### Candidates for a given longitudinal speed of sound among crystals of space group Cmmm

Among 12 crystals of space group Cmmm, a crystal with a longitudinal speed of sound of 7.56 km/s, within 0.20 km/s, is sought. Candidates are calculated one after the other with PET-MAD-S 1.6 in UPET. Earlier calculations provide the volume per atom of every candidate, as shown below.

```
candidate  volume per atom (Å³)
TiAl6W                    15.12
Nb3Cu                     16.57
Hf2W                      19.68
NbW                       16.92
GeSnO4                    10.68
HfTa2NbN4                 10.90
InSbS2O2                  17.39
TiAl6Mo                   15.15
InAg2Sn                   20.94
TaW3                      16.39
YAg2Te2F                  26.25
W2MoS9                    27.26
```

For crystals of space group Cmmm, it is known from earlier results that a larger volume per atom mostly goes with a lower longitudinal speed of sound. Candidates are chosen with this in mind. A first calculation was made for InAg2Sn, giving 2.97 km/s. Since the result was too low, GeSnO4 was chosen next for its smaller volume per atom of 10.68 Å³. A value of 7.58 km/s was obtained. The search was completed after two runs: GeSnO4 gives 7.58 km/s, within the tolerance.